Among 8 crystals that contain sulfur, we look for one whose minimum direct gap lies within 0.06 eV of 2.06 eV. The calculations use SIESTA 5.4.2 at the vdW-DF2 level, one candidate at a time. Before these calculations, all structures had been relaxed with PBEsol. The table below gives the known mean atomic mass of every candidate.

| candidate | structure | mean atomic mass (u) |
|---|---|---|
| ZnCu2GeS4 | I-42m | 49.2 |
| Rb4GeS4 | P-43m | 60.3 |
| CaLa2S4 | I-42d | 63.7 |
| CaCdS2O8 | Amm2 | 28.7 |
| Pb2SeS | Pmm2 | 131.4 |
| Mg3HgTe3S | Pmm2 | 86.0 |
| Ga2TeS2 | I4_1md | 66.2 |
| Sb2TeS2 | I4_1md | 87.0 |

For crystals that contain sulfur, earlier calculations indicate that a smaller minimum direct gap mostly accompanies a higher mean atomic mass. The candidates are ranked accordingly.

1. The calculation for CaLa2S4, the first candidate, yields a minimum direct gap of 2.17 eV.
2. Too high. The next choice is Ga2TeS2, whose mean atomic mass of 66.2 u is higher, and it yields 2.06 eV.

With this result inside the tolerance, the crystal sought has been found.